## Screening of crystals that contain mercury for a given longitudinal speed of sound

We ask which of 12 crystals that contain mercury has a longitudinal speed of sound of 3.44 km/s, within 0.08 km/s. We compute the longitudinal speed of sound for one candidate at a time with PBEsol in Quantum ESPRESSO. For guidance, the known mean atomic mass of each candidate appears below.

| candidate | structure | mean atomic mass (u) |
|---|---|---|
| Cd3HgS4 | P-4m2 | 83.3 |
| LiHgAs3O6 | R3 | 48.0 |
| NiHg3 | Cu3Au type | 165.1 |
| HgTe | P3_121 | 164.1 |
| Zn2HgS3 | I-4m2 | 71.3 |
| MgHgTe2 | P-4m2 | 120.0 |
| Zn2CdHgSe4 | R3m | 95.0 |
| MgCdHgSe3 | P3m1 | 95.7 |
| Cs2HgTe2 | Pbam | 144.3 |
| ZnHg3Te4 | P-43m | 147.2 |
| Zn2CdHgS4 | R3m | 71.5 |
| TaHg3 | Cu3Au type | 195.7 |

The choice of candidates follows a trend in earlier results for crystals that contain mercury. There, a higher mean atomic mass mostly comes with a lower longitudinal speed of sound. Our first candidate, HgTe, yields 2.37 km/s. The result undershoots. A lower mean atomic mass should help, so we take MgCdHgSe3 (95.7 u). It returns 3.48 km/s. The search is complete after two runs, as this crystal meets the target within the tolerance.